For AlAgSe2 (I-42d), we vary the pressure and calculate the minimum direct gap with GLLB-SC in GPAW until it meets 2.617 eV, within 0.005 eV. Before these calculations, we relax all crystal structures with r2SCAN. The available runs cover 0, 0.5, 1, 1.5 and 2 GPa and no other settings.

Starting at 0.5 GPa, the calculation gives 2.593 eV. The first result falls short of the target, but one point does not fix the direction. A run at 1.5 GPa gives 2.645 eV. A straight line through the two latest results meets the target near 0.96 GPa, so the next run uses 1 GPa and returns 2.620 eV. The result matches the target of 2.617 eV within the tolerance, and the search stops after three runs.